Screening of crystals of space group R3m that contain antimony for a target density

Among 13 crystals of space group R3m that contain antimony, which one reaches a density of 6.4 g/cm³ within 0.1 g/cm³? PET-MAD-S 1.6 calculations in UPET test one candidate at a time. Known values of the mean atomic mass for all candidates:

| candidate | mean atomic mass (u) |
|---|---|
| Al2Ga2Sb3As | 79.2 |
| GaIn4Sb2P3 | 86.5 |
| Ga7Sb6As | 92.4 |
| In2BiSb | 140.1 |
| In7Sb6As | 114.9 |
| In5SbAsP3 | 86.4 |
| In4SbAs2P | 95.2 |
| Al2In3Sb4N | 89.9 |
| Cu3SbSe4 | 78.5 |
| Al7Sb6As | 71.0 |
| AlGa2InSb4 | 96.0 |
| AlGa5InSb7 | 95.9 |
| Al3GaSb3As | 73.9 |

The search is guided by a trend seen in earlier results for crystals of space group R3m that contain antimony: where the mean atomic mass is higher, the density is mostly higher as well.

For the first candidate, Ga7Sb6As, the density comes out as 5.5 g/cm³.

The value is too low. With a higher mean atomic mass of 114.9 u, In7Sb6As is next and gives 5.6 g/cm³.

Too low, so the search moves to a higher mean atomic mass. The choice is In2BiSb, with 140.1 u, which gives 6.4 g/cm³.

The result lies within the tolerance, so this crystal is the one sought. The search took three runs.